**Finding the pressure at which ZrB2 (P6/mmm) reaches a set mean nearest-neighbour distance**

The aim is to find the pressure at which ZrB2 (P6/mmm) has a mean nearest-neighbour distance of 2.0507 Å, to within 0.0010 Å. The runs use PBEsol in the unnamed code. We can only run the calculations at 0, 2.5, 5 and 10 GPa.

Run one is at 0 GPa. It gives 2.0569 Å. Because pressure usually brings the atoms closer together and the current value is too high, the next setting to try is 2.5 GPa. This yields 2.0503 Å. The result matches the target within the tolerance, so we stop here.